The question is which of 13 palladium-doped crystals has a gap between filled and empty levels within 0.04 eV of 0.16 eV. Calculations with PBE in VASP are made for one candidate after another. For each candidate, the change in volume per atom is available from earlier calculations. The table that follows gives these values.

| candidate | crystal structure | defect | change in volume (%) |
|---|---|---|---|
| Zr3HfO8 | Immm | Pd-doped, cell of 24 atoms | -1.8 |
| RbKPt4Se6 | R3m | Pd-doped, cell of 24 atoms | -0.1 |
| Cu3AsS4 | Pmn2_1 | Pd-doped, cell of 32 atoms | 1.0 |
| SnO2 | I4_1/amd | Pd-doped, cell of 30 atoms | -1.2 |
| TiO2 | Pnma | Pd-doped, cell of 24 atoms | -4.4 |
| RuSb2 | Pnnm | Pd-doped, −2.4% biaxial strain in the (001) plane, cell of 24 atoms | 1.8 |
| PtAs2 | Pa-3 | Pd-doped, cell of 24 atoms | 0.2 |
| HfTiO4 | Pmma | Pd-doped, cell of 24 atoms | 0.8 |
| Cu2ZnSnSe4 | I-4 | Pd-doped, cell of 32 atoms | 0.7 |
| K2NiAs2 | C2/c | Pd-doped, cell of 30 atoms | 1.2 |
| SiGeO4 | Cmmm | Pd-doped, cell of 24 atoms | 1.6 |
| RbHfCuN2 | P-4m2 | Pd-doped, cell of 30 atoms | 2.0 |
| Li2HfWO6 | R3 | Pd-doped, cell of 40 atoms | 2.3 |

The choice of candidates rests on earlier results for palladium-doped crystals. In these, the gap between filled and empty levels is mostly smaller where the change in volume per atom is larger.

1. The first candidate is Pd-doped RbHfCuN2. Its gap between filled and empty levels comes out as 0.00 eV.
2. Being below the target, this calls for a candidate with a smaller change in volume per atom. Pd-doped K2NiAs2, at 1.2 %, gives 0.15 eV.

With this result, the target of 0.16 eV is met within the tolerance. The crystal sought has thus been found.